**Matching a wanted Young's modulus within a set of crystals that contain niobium**

Which of 9 crystals that contain niobium has a Young's modulus of 239.7 GPa, within 9.0 GPa? We calculate the Young's modulus for one candidate at a time, with PET-OMat-S in UPET 0.3.1. The formation energy of every candidate is known from earlier calculations. Here they are.

| candidate | structure | formation energy (eV/atom) |
|---|---|---|
| TaNbMo2P4 | Pmm2 | −0.794 |
| TaNbSbAs | Pc | −0.243 |
| Ti2TaNbRu4 | P4/mmm | −0.494 |
| TaNb4N5 | I4/mmm | −0.964 |
| NbCu | NiAs type | 0.583 |
| NbSbTe8 | P422 | −0.103 |
| NbGaRhRu | P4mm | −0.429 |
| NbW2Si3Ge3 | I4mm | −0.178 |
| Ti5Nb2N7 | C2/m | −1.539 |

Among crystals that contain niobium, a higher formation energy mostly goes with a lower Young's modulus. Earlier results show this. It guides our choice.

The first candidate is NbGaRhRu. Its Young's modulus comes out as 153.2 GPa. The result is too low. A crystal with a lower formation energy should help. We choose TaNb4N5, at −0.964 eV/atom, and get 237.9 GPa. It is within the tolerance, so the search ends with this crystal.